This section describes a search among 12 crystals of space group R3 that contain nitrogen for a mean nearest-neighbour distance of 2.24 Å (tolerance 0.02 Å). Candidates were calculated sequentially with r2SCAN in VASP 6.6.1.

The mean atomic mass of each candidate is already known and is listed below.

\begin{tabular}{lr}
\hline
candidate & mean atomic mass (u) \\
\hline
Ga5BN6 & 37.0 \\
Ga3PN2 & 44.7 \\
Zr3Ge3N8 & 43.1 \\
Si3Ge3N8 & 29.6 \\
In5BN6 & 55.7 \\
Ga2InN3 & 49.4 \\
Ga2AsN3 & 42.7 \\
ZrHf3WMoN6 & 82.5 \\
Cd2Ge2Br3N3 & 65.2 \\
AlB5N6 & 13.8 \\
Zr3Sn3N8 & 53.0 \\
Ga3AsN2 & 52.0 \\
\hline
\end{tabular}

Among crystals of space group R3 that contain nitrogen, a higher mean atomic mass has in earlier results mostly gone with a larger mean nearest-neighbour distance. The selection of candidates was guided accordingly.

1. Starting with Si3Ge3N8, the calculated mean nearest-neighbour distance is 1.76 Å.
2. The value lies below the target. The next candidate, Cd2Ge2Br3N3, has a higher mean atomic mass of 65.2 u and yields 2.20 Å.
3. Being below the target, this result points to a higher mean atomic mass. ZrHf3WMoN6, with 82.5 u, was therefore calculated next and gives 2.23 Å.

Its value matches the target of 2.24 Å within the tolerance, so this is the crystal being looked for.